A screen of crystals of space group I-42m by elastic constant C13

The question here is which of 16 crystals of space group I-42m reaches an elastic constant C13 of 78 GPa, within 3 GPa. Candidates are calculated one after the other with PET-OMat-S, using UPET 0.3.1.

Earlier calculations give the mean nearest-neighbour distance for every candidate, as shown in the following table.

| candidate | mean nearest-neighbour distance (Å) |
|---|---|
| MgAg2SiSe4 | 2.443 |
| BeAl2SiAs4 | 2.356 |
| AlFe6AsN2 | 2.012 |
| AlCd2AgO4 | 1.974 |
| CdCu2PbTe4 | 2.678 |
| BeAl2SiP4 | 2.263 |
| Zn2AlAuTe4 | 2.677 |
| Ag2HgSiTe4 | 2.671 |
| BeAl2SiN4 | 1.806 |
| ZnGa2SnN4 | 2.006 |
| NaAlHg2S4 | 2.413 |
| Zn2AlAgS4 | 2.333 |
| GaAgHg2Se4 | 2.554 |
| CoCu2SiTe4 | 2.573 |
| MgAl2Se4 | 2.456 |
| Cu2HgGeTe4 | 2.638 |

Within crystals of space group I-42m, previous results show an opposite trend between the two properties: as the mean nearest-neighbour distance increases, the elastic constant C13 mostly decreases. The next candidate is chosen with this in mind. First, MgAl2Se4 is calculated. Its elastic constant C13 is 22 GPa. That is below the target. The next candidate therefore has a smaller mean nearest-neighbour distance: AlCd2AgO4, at 1.974 Å, which gives 89 GPa. A linear estimate from the last two results places the target near a mean nearest-neighbour distance of 2.053 Å. The closest remaining candidate is AlFe6AsN2, at 2.012 Å. It gives 78 GPa. The search stops here, since this crystal is the one that was looked for.